Among 13 films with (001) faces that contain molybdenum, which one reaches a surface energy of 2.115 J/m² within 0.030 J/m²? EAM calculations in LAMMPS test one candidate at a time.

From earlier calculations, the candidates have the following values of mean nearest-neighbour distance:

```
candidate    crystal structure    film  mean nearest-neighbour distance (Å)
Mo(001)                    bcc  11.0 Å                                 2.72
TiMo(001)               P2_1/m  20.2 Å                                 2.70
NiMo(001)               P4/nmm  10.9 Å                                 2.55
TaW2Mo(001)               C2/c   6.8 Å                                 2.73
W3Mo4(001)                C2/m  15.7 Å                                 2.70
Ti2Mo5(001)               C2/m  13.9 Å                                 2.72
TiMo2(001)                Fmmm  13.1 Å                                 2.74
W2Mo3(001)                C2/m   8.1 Å                                 2.66
WMo2(001)                 Fmmm  13.5 Å                                 2.72
Ta2Mo(001)                Fmmm  20.4 Å                                 2.77
WMo(001)                P2_1/m  20.7 Å                                 2.71
FeMo2(001)                Fmmm  12.9 Å                                 2.57
W3Mo2(001)                C2/m   5.0 Å                                 2.70
```

Earlier results for films with (001) faces that contain molybdenum show that those with a larger mean nearest-neighbour distance mostly have a lower surface energy. This guides the choice among the candidates.

The search starts with Ti2Mo5(001), which gives 2.567 J/m². This is too high, so the next candidate has a larger mean nearest-neighbour distance: Ta2Mo(001), at 2.77 Å. It gives 2.134 J/m². The result lies within the tolerance, so this crystal is the one sought. The search took two runs.